Which of 13 crystals of three elements has a transverse speed of sound of 3.046 km/s, within 0.100 km/s? The transverse speed of sound is computed one candidate at a time with MACE-MPA-0 in MACE 0.3.16.

Previous calculations provide the mean nearest-neighbour distance for each candidate, listed below.

```
candidate  structure  mean nearest-neighbour distance (Å)
GeSn3Pb4          Cm                               2.8096
OsAsP         Pmn2_1                               2.3552
ScIn2N3       Cmc2_1                               2.1420
HfTaNi6        P-6m2                               2.5277
InCu7O4         P2/m                               1.9003
NbGaO4        P2_1/c                               2.0148
GaInAs2       P4/mmm                               2.7741
HfTiN2        P4/nmm                               2.1152
Zr5SnN8         R-3m                               2.1392
Ti3TaO8         Pmmm                               1.9937
Rh6WMo         P-6m2                               2.7100
Lu2Ti2O7       Fd-3m                               2.0189
TiIn3N4        Pm-3m                               2.3153
```

Among crystals of three elements, those with a larger mean nearest-neighbour distance have mostly had a lower transverse speed of sound in earlier results. That guides which candidate to try.

1. The first candidate is GeSn3Pb4, with a transverse speed of sound of 1.050 km/s.
2. Too low. A smaller mean nearest-neighbour distance should help, so the next candidate is Zr5SnN8, with a mean nearest-neighbour distance of 2.1392 Å. It gives 3.071 km/s.

It matches 3.046 km/s, which ends the search after two runs.